Using PBE+D3(BJ) in VASP, we go through 11 crystals of space group Amm2 that contain nitrogen one at a time, looking for a formation energy of −0.293 eV/atom within 0.030 eV/atom. We start from known values. Earlier calculations give the following mean nearest-neighbour distances:

| candidate | mean nearest-neighbour distance (Å) |
|---|---|
| ScAl2BN4 | 1.714 |
| InB5PN5 | 1.524 |
| GaB5PN5 | 1.504 |
| Al3Ga3Sb2N4 | 2.060 |
| InAlN2 | 1.904 |
| AlB5N6 | 1.475 |
| GaB5P3N3 | 1.619 |
| YAl2BN4 | 1.752 |
| AlB7N8 | 1.464 |
| B6AsN5 | 1.492 |
| Al2GaBN4 | 1.676 |

The choice is guided by earlier results for crystals of space group Amm2 that contain nitrogen, in which those with a larger mean nearest-neighbour distance mostly have a higher formation energy.

Starting with AlB7N8, we get −1.105 eV/atom. Since the result is below the target, we pick Al3Ga3Sb2N4, with a larger mean nearest-neighbour distance of 2.060 Å. Result: −0.220 eV/atom. Above the target, so we choose InAlN2, whose mean nearest-neighbour distance of 1.904 Å is smaller, and obtain −0.236 eV/atom. Since the result is above the target, we pick YAl2BN4, with a smaller mean nearest-neighbour distance of 1.752 Å. Result: −0.314 eV/atom. So this is the crystal we wanted, and the search ends here.